Here the aim is to find, among 9 films that contain titanium, one with a density of states near the Fermi level of 0.5 states/eV per atom, within 0.1 states/eV per atom. The calculations use PBE in VASP 6.6.1 and cover one candidate at a time.

Below, the mean nearest-neighbour distance of each candidate is given. All values stem from earlier calculations.

```
candidate	crystal structure	film	mean nearest-neighbour distance (Å)
Ti3Te4(001)	C2/m	6.2 Å	2.64
TiAlCoNi(110)	P4mm	4.2 Å	2.42
Ti3Al2Ga(001)	P2/m	6.9 Å	2.77
TiNbSi2(100)	Immm	5.4 Å	2.58
TiTa(110)	–	9 Å, Ti at the surface	2.73
LiTiO2(110)	P4/mmm	8.4 Å	1.99
Ti4NbN5(001)	Immm	15.2 Å	2.07
Ti2Ta3W5(100)	–	8 Å, Ti at the surface	2.69
Ti2SnC(11-20)	P6_3/mmc	6.3 Å	2.26
```

The choice is guided by earlier results. For films that contain titanium, those with a larger mean nearest-neighbour distance mostly show a higher density of states near the Fermi level.

TiNbSi2(100) is the first candidate. Its density of states near the Fermi level is 0.9 states/eV per atom. The value is too high. So the search moves to a smaller mean nearest-neighbour distance. The next candidate is Ti2SnC(11-20) (2.26 Å), which gives 0.9 states/eV per atom. This lies above the target. A crystal with a smaller mean nearest-neighbour distance is tried next: LiTiO2(110), at 1.99 Å. The result is 0.3 states/eV per atom. On a straight line through the last two points, the target lies at a mean nearest-neighbour distance of about 2.08 Å. Ti4NbN5(001), with 2.07 Å, is nearest among those left. Its result is 0.4 states/eV per atom. So this crystal meets the target of 0.5 states/eV per atom. The search stops.